Which of 14 crystals that contain arsenic has a density of 6.266 g/cm³, to within 0.100 g/cm³? We calculate the density for one candidate at a time, using PBE in the unnamed code. For every candidate we already know the mean atomic mass, as shown in the following table.

```
candidate	structure	mean atomic mass (u)
B2AsH2	P4/mmm	20
Sn2As	P-31m	104
In2SbAs	Pmm2	107
Al2Ga3As5	I-4m2	64
AlGa2As3	P4/mmm	65
BiAs	rock salt	142
BAs2	Pmmm	54
Sb2As	Pnnm	106
BAs2	P6/mmm	54
As3I	P4/mmm	88
Ga3AsP2	P-4m2	58
Al4As3	Cm	48
Ga4As3N	Cmmm	65
Pb4As	P6/mmm	181
```

Earlier results for crystals that contain arsenic show that those with a higher mean atomic mass mostly have a higher density. We use this to guide our choice.

Our first calculation is for Al2Ga3As5, and it gives 4.483 g/cm³. Too low. Following the rule of thumb, we move to a higher mean atomic mass and try Sb2As (106 u), which gives 6.227 g/cm³. That is close enough to the target of 6.266 g/cm³, so the search ends with this crystal.